Search for the share of Ge replaced by Si that gives Ge2CO2 (I-4m2) a target band gap

At which share of Ge replaced by Si does the band gap of Ge2CO2 (I-4m2) come to 1.8 eV, within 0.1 eV? Calculations with PBE+D3(BJ), run in VASP, are used to answer this. Only the settings 0, 25, 50, 75 and 100 % can be used for runs.

The first run is made at 50 %. Result: 2.1 eV. The result exceeds the target. To learn the direction, a second run is made at 0 %. It gives 1.4 eV. A linear estimate from the last two runs puts the target near 29 %. The closest setting available is 25 %, which gives 1.7 eV. This result lies within the tolerance, so no further runs are needed. Total: three runs.